# Finding a wanted bulk modulus among crystals that contain indium

Among 11 crystals that contain indium, one is sought whose bulk modulus equals 88.81 GPa within 4.00 GPa. Each candidate is calculated in turn with MACE-MPA-0+D3(BJ) in MACE.

The table below lists the volume per atom of each candidate, taken from earlier calculations.

| candidate | volume per atom (Å³) |
|---|---|
| In4TeSe2S (R3m) | 30.4 |
| Al3InB2As4P2 (C2) | 19.7 |
| GaIn5As5P (Pm) | 27.2 |
| InAlN2 (Pmn2_1) | 12.7 |
| In2CdO4 (spinel) | 14.2 |
| In8Se7S (R3m) | 29.9 |
| AlIn7N8 (Cm) | 15.0 |
| Ga2In6Te3Se5 (Pm) | 30.5 |
| AlInAg2O4 (P-6m2) | 13.0 |
| AlIn3O4 (Amm2) | 17.0 |
| In7As2P3N2 (Cm) | 23.1 |

In earlier results for crystals that contain indium, those with a larger volume per atom mostly had a lower bulk modulus. The search relies on this trend when choosing candidates.

The search begins with In8Se7S, and the calculation gives 30.10 GPa. This is too low, so the next candidate should have a smaller volume per atom: Al3InB2As4P2, with 19.7 Å³. It gives 84.55 GPa. A straight line fitted to the previous two results reaches the target at a volume per atom of about 18.9 Å³. Of those not yet calculated, AlIn3O4 (17.0 Å³) comes nearest and yields 88.56 GPa. Since this result is within the tolerance of the target value, the search among the candidates is complete.